Finding a target Young's modulus among crystals that contain tin

Using MACE 0.3.16 with MACE-MPA-0, candidates from 11 crystals that contain tin are calculated one by one until one has a Young's modulus of 38.31 GPa within 7.00 GPa. Earlier calculations give the volume per atom of each candidate:

```
candidate            volume per atom (Å³)
SrCaSn2O6 (P4/mmm)                   13.7
Ag3AuSn4 (C2/m)                      24.1
Si2Ge3Sn (Imm2)                      23.8
Si3Sn2C3 (P3m1)                      16.3
Ti5SnN8 (R-3m)                       11.3
GeSn4 (R-3m)                         33.2
Ni6Cu2AuSn3 (P-3m1)                  13.9
SnSb2O6 (P-31m)                      14.9
HfTiSiSnO8 (Pmmm)                    11.1
Ni4Si3Sn (R3)                        12.6
Sn2As2O7 (P2_1/c)                    17.7
```

The choice is guided by earlier results for crystals that contain tin: where the volume per atom is larger, the Young's modulus is mostly lower.

1. With Ni6Cu2AuSn3 as the starting point, the result is 76.85 GPa.
2. With the value too high, Sn2As2O7 is tried next for its larger volume per atom of 17.7 Å³. Result: 38.76 GPa.

This crystal is the one sought, matching 38.31 GPa. The search ends after two runs.